The task is to find, among 13 crystals of space group P4/mmm, a crystal whose maximum zone-centre phonon frequency without LO shift is 907.78 cm⁻¹ to within 20.00 cm⁻¹. Each candidate is calculated in turn with SevenNet-0, using SevenNet 0.13.0. For every candidate the mean nearest-neighbour distance is known from earlier calculations, and the table below summarises these values.

```
candidate    mean nearest-neighbour distance (Å)
La2PtSiO6                                  2.023
Sc2SnPbO6                                  2.202
Ti2Ta2NbNi5                                2.639
Sr2SnPbO6                                  2.246
Y2TiAlO6                                   2.030
CaYSbS                                     2.990
Sr6SeCN2                                   2.732
Ba2LiSbO4                                  2.233
Sr2TaFeO6                                  2.128
ZrHfCO                                     2.305
VRuSi4                                     2.492
SmY2ClO4                                   2.380
Y2CoSn8                                    2.991
```

Earlier results for crystals of space group P4/mmm show that those with a larger mean nearest-neighbour distance mostly have a lower maximum zone-centre phonon frequency without LO shift, and we use this to guide the choice of candidates.

Our first choice is Sr2TaFeO6. Its maximum zone-centre phonon frequency without LO shift is 712.23 cm⁻¹. Since we are below the target, the next candidate should have a smaller mean nearest-neighbour distance. We choose La2PtSiO6, whose mean nearest-neighbour distance is 2.023 Å, and get 920.79 cm⁻¹. This crystal is therefore the one we were looking for, and the search ends here.